The aim is to identify, among 15 crystals that contain sodium, a crystal whose heat capacity at 300 K is 21.5 J/(K·mol of atoms) to within 0.2 J/(K·mol of atoms). Candidates are calculated one after another with PET-OMAD-S using UPET.

Values of volume per atom from earlier calculations are available for all candidates and are shown here.

\begin{tabular}{lrr}
\hline
candidate & structure & volume per atom (Å³) \\
\hline
Cs2NaInF6 & Fm-3m & 17.5 \\
Na4I3Br & Pm-3m & 31.3 \\
Na2AuSn & F-43m & 20.8 \\
NaPt2 & cubic Laves & 17.4 \\
Na2HgO2 & I4/mmm & 15.4 \\
NaYSe2 & R-3m & 25.0 \\
Na8Se3S & Pm-3m & 25.2 \\
NaInO2 & R-3m & 12.5 \\
Cs2NaScF6 & Fm-3m & 17.0 \\
NaZnAs & P4/nmm & 20.0 \\
NaLiSe & P4/nmm & 19.7 \\
NaYO2 & R-3m & 13.7 \\
NaYS2 & R-3m & 22.1 \\
NaBr & rock salt & 26.1 \\
NaNO3 & R-3c & 12.5 \\
\hline
\end{tabular}

For crystals that contain sodium, earlier results indicate that volume per atom and heat capacity at 300 K mostly rise together. Candidates with a larger volume per atom are therefore expected to have a higher heat capacity at 300 K.

NaYS2 is taken first. Its heat capacity at 300 K comes out as 24.2 J/(K·mol of atoms).

As the result exceeds the target, the next candidate should have a smaller volume per atom. Na2HgO2, with 15.4 Å³, yields 22.5 J/(K·mol of atoms).

To bring the result down, a crystal with a smaller volume per atom is chosen, namely NaInO2 at 12.5 Å³, and it yields 21.4 J/(K·mol of atoms).

With this result the target of 21.5 J/(K·mol of atoms) is met within the tolerance, and this crystal is therefore the answer.